The electron affinity of InS (P6_3/mmc) as a function of number of layers

The aim here is to find the number of layers that gives InS (P6_3/mmc) an electron affinity of 4.220 eV, within 0.020 eV. I ran the calculations with HSE06@PBE in GPAW. I took the crystal structures as relaxed with PBE+D3(BJ) and did not relax them again. The available settings are 1, 2, 3 and 4 layers. No runs are possible between or beyond these values.

The first run, at 3 layers, gave 4.509 eV. The value is too high, and one run alone does not show the direction. A second run at 2 layers gave 4.420 eV. That moved toward the target without reaching it. I continued to 1 layer and got 4.220 eV. Since this lies within the tolerance, no further runs were needed. The search took three runs in total.